I searched 17 crystals that contain mercury for a Young's modulus of 111 GPa, allowing 3 GPa either way, calculating one candidate at a time with PET-OMAD-S in UPET.

Each candidate's volume per atom is known from earlier calculations and is given in the following table.

| candidate | structure | volume per atom (Å³) |
|---|---|---|
| AlGaHgTe4 | I-4 | 31.5 |
| Hg5Te2Se2S | R3m | 30.4 |
| Mg2ZnCd2HgTe6 | P1 | 32.9 |
| CdHg3TeS3 | P3m1 | 27.3 |
| Hg5TeSe4 | Imm2 | 29.9 |
| MgHg2Te3 | I-4m2 | 34.2 |
| ZnHg3Te2Se2 | Cm | 29.9 |
| Mg2ZnHgTe4 | Cm | 32.3 |
| Zr3Hg | Pm-3n | 21.0 |
| HfGaHg | P-6m2 | 18.6 |
| BeHgS2 | P6_3mc | 19.1 |
| Ag4HgRh2Si | R3m | 15.6 |
| CdHg3S4 | Cm | 25.2 |
| HgAl2Se4 | I-4 | 25.3 |
| Zn2CdHgP2BrCl | Cm | 25.1 |
| MgHgTe2 | P-4m2 | 33.9 |
| Mg2HgPt | P6_3/mmc | 19.2 |

Among crystals that contain mercury, the earlier calculations mostly pair a larger volume per atom with a lower Young's modulus. I applied this rule only to crystals that contain mercury when choosing the next candidate.

The search began with Hg5Te2Se2S, which gave a Young's modulus of 34 GPa. The value lies below the target, so I went on to HfGaHg, whose volume per atom is smaller (18.6 Å³). It gave 110 GPa. This crystal is the one I was looking for, so the search ends here.